**Searching crystals that contain sodium for a chosen elastic constant C44**

Among 11 crystals that contain sodium, we looked for one with an elastic constant C44 of 23.8 GPa, allowing 2.0 GPa, and evaluated the candidates one by one with PBE in VASP.

The table below lists the formation energy of each candidate, as known from earlier calculations.

```
candidate  structure  formation energy (eV/atom)
NaInO         P4/mmm                       -0.93
KNaLi2Se2       P4mm                       -1.18
CsNaI2         P-3m1                       -1.47
NaTl2         P6/mmm                       -0.07
BaNa2S2        P-3m1                       -1.49
NaLiTa2O4      P-3m1                       -2.30
NaNbO3        P4/mbm                       -2.53
Na3CuCl4       P-43m                       -1.42
NaNbO3           R3c                       -2.55
NaCd3          Fm-3m                       -0.08
NaLaSbI       P4/mmm                       -1.18
```

In earlier results for crystals that contain sodium, the elastic constant C44 was mostly lower where the formation energy was higher. The search uses this as a guide. We started with NaLiTa2O4, which gives 62.2 GPa. Too high, so a higher formation energy was needed next. NaInO, with a formation energy of -0.93 eV/atom, yields 33.6 GPa. Since the result is too high, we chose NaCd3, whose formation energy is higher at -0.08 eV/atom, and obtained 22.8 GPa. That is close enough to the target, 23.8 GPa, and the search ends with this crystal after three runs.